**Biaxial strain in the (001) plane as a control on the density of Rb2SnBr6 (Fm-3m)**

This section traces a search for the biaxial strain in the (001) plane at which the density of Rb2SnBr6 (Fm-3m) equals 4.06 g/cm³, within 0.01 g/cm³, based on r2SCAN calculations performed in GPAW 26.7.0. Calculations are available only at the following settings: 0, +0.75, +1.5 and +2.25 %.

Starting at 0 %, the result is 4.11 g/cm³. The current value is too high, and the physics offers a clear guide here: stretching a crystal usually lowers its density. Following this, the search turns to +0.75 %, where the value is 4.08 g/cm³. From a linear estimate based on the last two runs, the target should lie near +1.25 %. A run at the nearest available setting, +1.5 %, gives 4.06 g/cm³. With the result now inside the tolerance, the search ends. It required three runs in all.